## Crystals that contain boron screened for a wanted shear modulus

This section identifies which of 11 crystals that contain boron has a shear modulus of 204.5 GPa, within 7.0 GPa. We calculated candidates one by one with PET-OMat-S in UPET 0.3.1. The table below lists the formation energy of each candidate from earlier calculations.

```
candidate,formation energy (eV/atom)
Zr6SiSnB (P-6),-0.54
NiB (Cmcm),-0.22
Ta2B (CdI2 type),-0.40
VMoB2 (Amm2),-0.69
In5B2As3P4 (R3m),0.15
B6Sb5P (P3m1),0.33
TaWB4 (P-6m2),-0.46
MnCoNi2B2 (Cm),-0.26
Sc3B5AsP7 (Pm),-0.35
Sc3CoB2C2 (Imm2),-0.41
B4PN3 (Pm),-0.60
```

Earlier results for crystals that contain boron show that those with a higher formation energy mostly have a lower shear modulus. We used this to guide the choice. Sc3B5AsP7 was calculated first. It gives 40.5 GPa. The value is too low. The next candidate, VMoB2, has a lower formation energy of -0.69 eV/atom and gives 201.4 GPa. The result lies within the tolerance. This crystal is the one sought for a target of 204.5 GPa, found after two runs.